Among crystals of space group Fmm2, a crystal with the wanted band gap

The band gap of 9 crystals of space group Fmm2 is calculated one by one with rVV10 in the unnamed code until one comes within 0.08 eV of 2.15 eV.

The table below gives the known mean atomic mass of each candidate.

| candidate | mean atomic mass (u) |
|---|---|
| MnCrAl2Cl4O4 | 30.56 |
| Ga2InN3 | 49.38 |
| GaB2N3 | 22.23 |
| InB2P3 | 38.23 |
| ScB2N3 | 18.10 |
| BP | 20.89 |
| Sn2Te3S | 108.71 |
| InB2As3 | 60.20 |
| InB2N3 | 29.74 |

Since earlier results for crystals of space group Fmm2 show that those with a higher mean atomic mass mostly have a smaller band gap, the mean atomic mass of each candidate offered a guide to where its band gap would lie.

The first candidate is GaB2N3, and its band gap comes out as 2.89 eV.

With the value too high, a candidate with a higher mean atomic mass follows. InB2P3, whose mean atomic mass is 38.23 u, gives 0.00 eV.

According to a straight line through the last two results, a mean atomic mass of about 26.33 u should meet the target. The closest of the remaining crystals is InB2N3, with 29.74 u, which gives 2.09 eV.

This matches the target of 2.15 eV, so the search stops with this crystal.